Which of 13 crystals of three elements has an elastic constant C11 of 254.32 GPa, within 10.00 GPa, is examined here with PET-MAD-S 1.6 in UPET 0.3.1, the elastic constant C11 being calculated for one candidate at a time. For each candidate, the mean nearest-neighbour distance obtained in earlier calculations is given in the table below.

| candidate | mean nearest-neighbour distance (Å) |
|---|---|
| Lu2InN3 (I4/mmm) | 2.33 |
| TaAl6W (P4/mmm) | 2.69 |
| La3AlC (Pm-3m) | 2.80 |
| Ga2BP3 (P3m1) | 2.16 |
| Ca4ZnBi (P4mm) | 3.18 |
| GaAlN2 (P3m1) | 1.91 |
| GaTlAs2 (P4/mmm) | 2.76 |
| HfTiC2 (P6_3mc) | 2.08 |
| Y4P2S3 (P-43m) | 2.67 |
| Zr2HfN3 (P-3m1) | 2.27 |
| W2SiB (P-6m2) | 2.33 |
| InCuPd2 (P-6m2) | 2.59 |
| SiPbC2 (I-42d) | 2.00 |

Earlier results indicate that, within crystals of three elements, the elastic constant C11 mostly falls as the mean nearest-neighbour distance rises: those with a larger mean nearest-neighbour distance have a lower elastic constant C11. The search was directed on this basis. The first crystal examined is InCuPd2, and its elastic constant C11 is 99.84 GPa. The value is too low, and Ga2BP3, having a smaller mean nearest-neighbour distance of 2.16 Å, is therefore examined. It gives 188.54 GPa. To raise the result, a crystal with a smaller mean nearest-neighbour distance is selected: SiPbC2 (2.00 Å). Its calculation yields 251.11 GPa. This crystal is therefore the one that was sought, and the search was concluded after three runs.